Determination of the biaxial strain in its plane at which WSeS (single layer) attains a prescribed minimum optical phonon frequency

Calculations with GFN1-xTB, performed with tblite 0.8.0, are used to establish at which biaxial strain in its plane the minimum optical phonon frequency of WSeS (single layer) comes to 208.0 cm⁻¹ within 0.4 cm⁻¹. The settings open to calculation are restricted to -2, -1, 0, +1 and +2 %.

At 0 %, the first run yields 212.7 cm⁻¹. The value obtained is too high. To establish which way to go, a further run is carried out at -1 %, which yields 214.6 cm⁻¹. A straight line through the last two runs reaches the target at about +2.5 %. The nearest available setting is +2 %, which gives 207.7 cm⁻¹. This value lies within the tolerance of the target, so the search is concluded after three runs.

For reference, the runs are summarised below in the sequence in which they were made.

| strain (%) | min. optical phonon at Γ (cm⁻¹) |
|---|---|
| 0 | 212.7 |
| -1 | 214.6 |
| 2 | 207.7 |